Runs with PBE in SIESTA 5.4.2 are used to find the strain along [001] under uniaxial stress at which the volume per atom of TaAl2Ni (I-4m2) equals 14.666 Å³ within 0.010 Å³. Calculations are available only at the following settings: -4.5, -3, -1.5 and 0 %.

A first calculation at −1.5 % yields 14.726 Å³.

The value so far is too high. Since stretching a crystal usually gives it more volume, the next run moves to −3 %, which gives 14.661 Å³.

The run at −3 % gives 14.661 Å³, which meets the target. That ends the search after two runs.